Among 14 crystals that contain oxygen, one with a mean nearest-neighbour distance of 1.680 Å (tolerance 0.040 Å) is wanted. Candidates are calculated singly with r2SCAN+D3(BJ) in the unnamed code.

The candidates and their known mean atomic masses are listed here.

```json
[
  {"candidate": "Ge2As2O", "structure": "Cmc2_1", "mean atomic mass (u)": 62.2},
  {"candidate": "PH20C20S12O4F6", "structure": "P-1", "mean atomic mass (u)": 13.6},
  {"candidate": "ZnH14C14N2Cl2O", "structure": "P-1", "mean atomic mass (u)": 10.7},
  {"candidate": "SnSb2O4", "structure": "R-3m", "mean atomic mass (u)": 60.9},
  {"candidate": "Ag2CO3", "structure": "P2_1/m", "mean atomic mass (u)": 46.0},
  {"candidate": "CaMgH4O4", "structure": "C2/m", "mean atomic mass (u)": 13.2},
  {"candidate": "Li2SO4", "structure": "P2_1/c", "mean atomic mass (u)": 15.7},
  {"candidate": "Zr3HfO8", "structure": "P-42m", "mean atomic mass (u)": 48.3},
  {"candidate": "BaSrZrPdO6", "structure": "F-43m", "mean atomic mass (u)": 51.9},
  {"candidate": "Cd3Sn5O8", "structure": "P4mm", "mean atomic mass (u)": 66.2},
  {"candidate": "Zr3WO8", "structure": "P-4m2", "mean atomic mass (u)": 48.8},
  {"candidate": "Mg2BiSb3O12", "structure": "Cmm2", "mean atomic mass (u)": 45.3},
  {"candidate": "HfO2", "structure": "P2_1/c", "mean atomic mass (u)": 70.2},
  {"candidate": "ZnCu2SnO4", "structure": "P4mm", "mean atomic mass (u)": 46.9}
]
```

Previous results for crystals that contain oxygen show mean atomic mass and mean nearest-neighbour distance rising together in most cases, with a higher mean atomic mass usually paired with a larger mean nearest-neighbour distance. This guides the selection. The first candidate is ZnH14C14N2Cl2O, with a mean nearest-neighbour distance of 1.233 Å. Since the value is too low, we choose Mg2BiSb3O12, whose mean atomic mass is higher at 45.3 u. The result is 1.993 Å. Since the value is too high, we choose Li2SO4, whose mean atomic mass is lower at 15.7 u. The result is 1.598 Å. The search was aimed at 1.680 Å and is now closed without a result. Going by the results and the rule used to pick candidates, the mean atomic mass should lie between 15.7 u and 45.3 u. No untried candidate sits in that interval. The best approach came from Li2SO4, with 1.598 Å.